We have 11 point defects in crystals that contain nitrogen and want one with a substitution energy of 3.3 eV, within 0.3 eV. The substitution energy is calculated for one candidate at a time, with PET-OMat-S using UPET. We begin with what is already known. Earlier calculations provide the change in volume per atom for every candidate, and these values are collected here.

| candidate | crystal structure | defect | change in volume (%) |
|---|---|---|---|
| Ga4AsN3 | P-43m | Si-doped, cell of 32 atoms | −0.68 |
| CN | Pnnm | As-doped, cell of 32 atoms | 7.06 |
| Si3Ge2SnN8 | C2 | Ga-doped, cell of 28 atoms | 2.34 |
| YSc2In2N5 | R-3m | Al-doped, cell of 30 atoms | −2.34 |
| CuCSN | P6_3mc | Zn-doped, cell of 32 atoms | 0.94 |
| VMo3N4 | P-3m1 | Ti-doped, cell of 32 atoms | 0.61 |
| ZrHfN2 | P4/mmm | H-doped, cell of 32 atoms | −0.05 |
| ZrTi3N4 | Pm-3m | Pb-doped, cell of 32 atoms | 2.04 |
| Ga4PN3 | P3m1 | Cd-doped, cell of 32 atoms | 2.02 |
| InAlN2 | P3m1 | Ga-doped, cell of 36 atoms | 0.54 |
| HgSiN2 | R3m | Ge-doped, cell of 28 atoms | 1.67 |

Among point defects in crystals that contain nitrogen, earlier results show a general pattern: where the change in volume per atom is larger, the substitution energy is mostly higher as well. This helps guide the search.

First we calculate Ge-doped HgSiN2 and obtain 1.6 eV. As the value falls short of the target, a crystal with a larger change in volume per atom is chosen next. This is Ga-doped Si3Ge2SnN8, at 2.34 %, and the result is 2.8 eV. Below the target: a larger change in volume per atom is needed, and As-doped CN, at 7.06 %, gives 6.0 eV. After three runs, it is worth taking stock. The rule behind the search, together with the values computed so far, places the wanted change in volume per atom between 2.34 % and 7.06 %. None of the candidates left to try has a value in that interval, so the search stops at this point. Of the crystals computed, Ga-doped Si3Ge2SnN8 came closest, at 2.8 eV.